Sought is the pressure that brings the band gap of Ba2SrTi3O9 (Cmmm) to 3.863 eV, to within 0.010 eV, as calculated with GLLB-SC in GPAW 26.7.0. The crystal structures were relaxed beforehand with another method, r2SCAN. Results can be obtained for 0, 5, 10 and 20 GPa, and for no other settings.

Run one is made at 0 GPa and gives 3.781 eV. Result of the first run: too low, at an extreme setting. That leaves the settings on one side only. Next: 10 GPa, which gives 3.933 eV.

From the last two runs, a linear estimate gives about 5.4 GPa. Of the settings available, 5 GPa is nearest: 3.857 eV. Since this lies within the tolerance of the target value, no further runs are needed.